AlGa3P4 (P-43m): adjusting the biaxial strain in the (001) plane to match a given mean nearest-neighbour distance

We want the biaxial strain in the (001) plane that brings the mean nearest-neighbour distance of AlGa3P4 (P-43m) to 2.3460 Å, with a tolerance of 0.0020 Å. To find it, we run calculations with PBEsol in VASP 6.6.1 at several settings. Only the settings -2.4, -1.2, 0, +1.2 and +2.4 % are open to us, so we work with these.

Our first try is at 0 %, and it comes out at 2.3575 Å. So far the result is too high. Here it helps that stretching a crystal usually moves its atoms apart. Following that, we move to −1.2 %, which gives 2.3472 Å. This is within the tolerance, so the search ends here.